The goal is a volume per atom of 22.767 Å³ for MnTe (NiAs type), within 0.050 Å³, by adjusting the biaxial strain in the (0001) plane. The runs below were done with PBE in GPAW. The set of settings is fixed at -3, -2, -1 and 0 %, and runs outside that set are not possible.

I started at 0 %, which gives 23.162 Å³. The value so far is too high. Since stretching a crystal usually gives it more volume, the next setting to try is −2 %, which gives 22.631 Å³. With the target between the values at −2 % and 0 %, the next setting is −1 %. The result is 22.898 Å³. The search ends without a match. Settings −2 % and −1 % are neighbours, and their results bracket 22.767 Å³, yet both fall outside the tolerance. Of the two, −1 % comes closest at 22.898 Å³. Interpolating linearly between them puts the target at roughly −1.5 %.

Here are all the runs described above, in the order they were made:

| strain (%) | volume per atom (Å³) |
|---|---|
| 0 | 23.162 |
| −2 | 22.631 |
| −1 | 22.898 |